Runs with PBEsol in Quantum ESPRESSO 7.5 are used to find the strain along [11-20] under uniaxial stress at which the volume per atom of La (hcp) equals 35.179 Å³ within 0.040 Å³. Calculations are available only at the following settings: -2.4, -1.2, 0, +1.2 and +2.4 %.

Starting at 0 %, the run gives 34.754 Å³.
So far the result is too low. It is known that stretching a crystal usually gives it more volume. The search therefore continues with +2.4 % and obtains 35.198 Å³.
The search is complete, since the result now meets the target of 35.179 Å³ within the tolerance. It used two runs.
Between the runs, an interpolation places 35.179 Å³ at about +2.30 %.